### Screening crystals of space group Cm for a wanted effective electron mass

Goal: among 10 crystals of space group Cm, find one with an effective electron mass of 0.14 mₑ (tolerance 0.01 mₑ). Each candidate is calculated separately in VASP at the PBEsol level.

Known minimum direct gap values for the candidates, from earlier calculations:

| candidate | minimum direct gap (eV) |
|---|---|
| Al2Ga2InN5 | 1.599 |
| Zn3Cd3Te5S | 0.596 |
| ZnCd3S4 | 1.214 |
| YAl3In2N6 | 1.580 |
| Ti4SN4O | 2.076 |
| Be3CdTe4 | 1.776 |
| Ga5Sb2AsP2 | 0.333 |
| MgZn6CdO8 | 0.755 |
| Mg2SeS | 2.753 |
| CaZn3O4 | 1.297 |

Earlier results for crystals of space group Cm show that those with a larger minimum direct gap mostly have a larger effective electron mass. This guides the choice.

First candidate: Al2Ga2InN5, with an effective electron mass of 0.20 mₑ.

Since the value is too high, a crystal with a smaller minimum direct gap is chosen next. This is YAl3In2N6, with 1.580 eV, and it gives 0.21 mₑ.

The result for YAl3In2N6 moved away from the target, against the rule of thumb. So the minimum direct gap is not all that counts. To bring the value down, CaZn3O4 is chosen (minimum direct gap 1.297 eV, smaller). Result: 0.22 mₑ.

The rule of thumb fails for CaZn3O4: its result lies further off. The minimum direct gap is only a rough guide. To bring the value down, ZnCd3S4 is chosen (minimum direct gap 1.214 eV, smaller). Result: 0.13 mₑ.

Match found. The search ends with this crystal.